The thickness of a film with (100) faces giving Pb3O4 (Pbam) a band gap of 2.71 eV (within 0.03 eV) is sought. Each run uses HISS in the unnamed code. Geometry from a prior relaxation with HSE06. Runs are available only at 6.8, 10.2, 13.6 and 17 Å.

Initial setting 10.2 Å, result 2.79 eV.

Value too high. Probe at 17 Å to find the direction: 2.61 eV.

Target lies between the results at 10.2 Å and 17 Å. Next run at 13.6 Å: 2.69 eV.

This is within the tolerance around the target of 2.71 eV, so the search ends here after three runs.